# Screening crystals that contain hafnium for a wanted value of the density

Which of 8 crystals that contain hafnium has a density of 6.71 g/cm³, within 0.20 g/cm³? The density is calculated for one candidate at a time with PW91 in SIESTA. Known values of the mean atomic mass for the candidates are as follows.

```
candidate	structure	mean atomic mass (u)
HfWN	P3m1	125
HfNbN2	R-3m	75
HfTaV4	R-3m	94
BaSrHfTiO6	Cm	55
ZrHf2CN2	Imm2	81
Sr3ZrHfSnO9	Amm2	53
HfNb2WN2	P4mm	96
La4HfTi3O14	R-3m	50
```

A guide for the search comes from earlier results for crystals that contain hafnium. Within this group, a higher mean atomic mass mostly goes with a higher density. Candidate 1 is HfWN, giving 15.04 g/cm³. The value is too high, so the search turns to a lower mean atomic mass: BaSrHfTiO6, at 55 u, gives 6.70 g/cm³. The result for BaSrHfTiO6, 6.70 g/cm³, meets the target, and the search ends there after two runs.